The task in this entry is to find the biaxial strain in the (010) plane at which the density of Ti3NbO8 (Pmm2) comes to 2.749 g/cm³, with a tolerance of 0.006 g/cm³. I use MACE-MPA-0 in MACE. For this question I am restricted to runs at -2.4, -1.2, 0, +1.2 and +2.4 %.

Beginning with 0 %, I get 2.788 g/cm³. So far the result is too high. It is known that stretching a crystal usually lowers its density. This points me to +1.2 %, and that run gives 2.759 g/cm³. The change was in the right direction but too small, so I take +2.4 % next and obtain 2.731 g/cm³. No available setting meets the target. The neighbouring settings +1.2 % and +2.4 % give results on either side of 2.749 g/cm³, and neither is close enough. I report +1.2 % as the closest, with 2.759 g/cm³, and estimate by linear interpolation that the target would be reached at about +1.6 %.